Among 14 crystals that contain barium, we look for one with a minimum direct gap of 6.4 eV within 0.2 eV. GLLB-SC calculations in GPAW 26.7.0 handle one candidate after the other. We take the crystal structures from relaxations carried out with PBE.

Each candidate comes with a known mean atomic mass, listed below.

```
candidate,mean atomic mass (u)
BaSrZr2O6 (P4/mmm),50
BaTi2PbO6 (Fm-3m),54
BaMgTeSe (R3m),92
BaSrCaMgSi2O8 (P3m1),34
Ba3SrO4 (Pm-3m),70
BaSr3F8 (Pm-3m),46
Ba2TeO (P3m1),105
Ba2ZrTiO6 (Pmm2),51
BaCaH4 (Pmn2_1),30
BaSrTi2O6 (Fm-3m),42
Ba2HfTiO6 (P4/mmm),60
BaSrTi2O6 (R3m),42
BaZrO3 (I4/mcm),55
Ba2ZrTiO6 (Amm2),51
```

This trend holds for crystals that contain barium in earlier results: as the mean atomic mass gets higher, the minimum direct gap mostly gets smaller. It guides which candidate comes next. The search begins with BaSr3F8, which gives 12.3 eV. Since the value is too high, we move to a higher mean atomic mass and calculate BaMgTeSe (92 u), which yields 3.6 eV. A linear estimate from the last two results places the target near a mean atomic mass of 77 u. The closest remaining candidate is Ba3SrO4, at 70 u, which yields 4.9 eV. That is too low, so the next candidate has a lower mean atomic mass: BaZrO3, at 55 u. It gives 6.1 eV. To raise the value, the next candidate is Ba2ZrTiO6 (Pmm2), with a lower mean atomic mass of 51 u. It gives 4.8 eV. Against the rule of thumb, Ba2ZrTiO6 (Pmm2) lands further from the target. The mean atomic mass alone does not decide the outcome. Since the value is too low, we move to a lower mean atomic mass and calculate BaSrZr2O6 (50 u), which yields 6.3 eV. This crystal reaches the target of 6.4 eV within the tolerance, and the search stops.